This page records a search for the share of Be replaced by Mg that brings the band gap of BeO (wurtzite) to 4.281 eV (tolerance 0.200 eV), using PBE in Quantum ESPRESSO. Runs are possible at 0, 25, 50, 75 and 100 % and at no other settings.

I began with 25 % and got 5.522 eV. That is too high, and one run does not show which way to go, so I tried 75 %. It gives 3.758 eV. Drawing a straight line through the last two results puts the target near 60 %. So next is 50 %, giving 4.344 eV. This meets the target of 4.281 eV within the tolerance, and I stopped after three runs.